Identifying a crystal with the required maximum zone-centre phonon frequency without LO shift from among crystals of space group P3m1

We require a crystal, from 16 crystals of space group P3m1, whose maximum zone-centre phonon frequency without LO shift is 299.23 cm⁻¹ (tolerance 40.00 cm⁻¹). Each candidate is calculated in turn with GPAW 26.7.0 at the r2SCAN level.

For each candidate, the volume per atom from previous calculations is tabulated below.

| candidate | volume per atom (Å³) |
|---|---|
| Hg2TeSe | 32.7 |
| Al3SbAs2 | 25.0 |
| Pb4TeSeS2 | 37.2 |
| ZnHgSe2 | 26.0 |
| AlIn2SbAs2 | 28.6 |
| Zn2TeSe | 25.4 |
| GaSnPbH | 21.3 |
| Si3Sn | 23.5 |
| AlGaSbAs | 25.8 |
| TaGe2B | 17.1 |
| Al2GaAs3 | 22.9 |
| Pb2TeSe | 40.1 |
| CaGaGeH | 17.6 |
| WSiC2 | 11.6 |
| Al2SbAs | 26.1 |
| Zn2Hg2SeS3 | 23.4 |

The selection draws on earlier results for crystals of space group P3m1, in which a larger volume per atom has mostly been accompanied by a lower maximum zone-centre phonon frequency without LO shift. First candidate: Pb4TeSeS2, giving a maximum zone-centre phonon frequency without LO shift of 220.26 cm⁻¹. The value falls short of the target. We therefore moved to Hg2TeSe, whose volume per atom is smaller at 32.7 Å³, and obtained 158.19 cm⁻¹. The result for Hg2TeSe does not follow the trend with volume per atom, so the volume per atom is clearly not all that counts. Next comes Al2SbAs, chosen for its smaller volume per atom of 26.1 Å³ because the last result was too low, and it yields 359.21 cm⁻¹. The straight line through the two latest results meets the target at a volume per atom of about 28.1 Å³. Among the remaining crystals AlIn2SbAs2, with 28.6 Å³, is closest, and its result is 318.64 cm⁻¹. The result lies within tolerance of the target of 299.23 cm⁻¹, so the search closes with this crystal.